Runs with r2SCAN in the unnamed plane-wave code were carried out on AlSb (zinc blende) to find the biaxial strain in the (110) plane that gives a strain normal to the plane of 1.0 %, within 0.1 %. For this question, results can be obtained at -1.5, -0.75, +0.75 and +1.5 % only.

A first run was made at +0.75 %, giving -0.4 %.

With the value so far being too low, the search is moved towards -0.75 %, because a crystal that is stretched in a plane usually gets thinner across it. This run gives 0.5 %.

A straight line through the last two runs reaches the target at about -1.58 %. The nearest available setting, -1.5 %, was run next and gave 1.0 %.

The result lies within the tolerance of the target, and no further runs are made. In total, three runs were required.